For ScAl3O6 (P-3m1), we look for the pressure that gives a volume per atom of 9.438 Å³ (within 0.030 Å³). Calculations with PBE in VASP will tell us. Our choice is limited to 0, 4, 8 and 12 GPa. Any other setting is outside what we can compute.

We begin with a run at 0 GPa. It returns 9.975 Å³. So far the value is too high. Since pressure lowers the volume per atom, the search moves to 4 GPa. That run gives 9.786 Å³. Draw a straight line through the last two runs. It reaches the target at about 11.4 GPa. The nearest available setting is 12 GPa. It gives 9.457 Å³. The result lies within the tolerance. The search is over after three runs.

Below, each run appears once, in the order in which it was made.

| pressure (GPa) | volume per atom (Å³) |
|---|---|
| 0 | 9.975 |
| 4 | 9.786 |
| 12 | 9.457 |